I want the biaxial strain in the (10-10) plane that brings the Fermi velocity of TaNbCN (P3m1) to 4.0 ×10⁵ m/s, within 0.1 ×10⁵ m/s, and I find it through PBEsol calculations in Quantum ESPRESSO. Calculations can be run at -3.6, -2.4, -1.2 and 0 %, but not at values in between or beyond these.

Starting at 0 %, I get 3.7 ×10⁵ m/s.
Run one was made at the extreme setting and fell short of the target. With the remaining settings all on one side, −1.2 % came next. Its result was 3.8 ×10⁵ m/s.
A straight line through the last two runs reaches the target at about −3.6 %. The nearest available setting is −3.6 %, which gives 4.2 ×10⁵ m/s.
A linear estimate from the last two runs puts the target near −2.4 %, so I run at −2.4 %, the closest setting available. It gives 4.0 ×10⁵ m/s.
With that, the target is met and no further runs are needed.